The pressure at which the minimum optical phonon frequency of ZrO2 (P2_1/c) reaches 108 cm⁻¹, within 4 cm⁻¹, was sought by calculations at the PBEsol level with VASP. No runs can be carried out except at 0, 3, 6 and 12 GPa.

The search was started at 6 GPa. The result was 165 cm⁻¹. The first value lies above the target. To establish which way to proceed, a second run was carried out at 0 GPa. The result was 106 cm⁻¹. This lies within the tolerance, and the search is ended. By interpolation between the runs, exactly 108 cm⁻¹ would be reached at about 0.20 GPa.